The question is at what biaxial strain in the (001) plane the in-plane stress of BaSrTi2O6 (Amm2) equals -2.734 GPa, give or take 0.400 GPa. Each run is a PBE calculation in VASP. Calculations can be done at -3, -1.5, +1.5 and +3 % and at no other setting.

The first run, at +1.5 %, gives 3.280 GPa. We are too high at the moment. Since more stretching needs more tensile stress, -3 % is the sensible next step. It comes out at -2.740 GPa. That matches -2.734 GPa within the tolerance, so no more runs are needed.